At which pressure does SiC (P6_3mc) have a mean nearest-neighbour distance of 1.8659 Å? A deviation of up to 0.0008 Å is accepted. The search uses Vashishta calculations run in LAMMPS 22 Jul 2025. The set of accessible settings is limited to 0, 2, 4 and 6 GPa.

A first run at 0 GPa gives 1.8823 Å. Status: the value is too high. Known relation: pressure usually brings the atoms closer together. Next setting: 4 GPa. Result: 1.8715 Å. A straight line through the last two runs reaches the target at about 6.1 GPa. The nearest available setting is 6 GPa. It gives 1.8665 Å. The condition is fulfilled. No further runs are needed.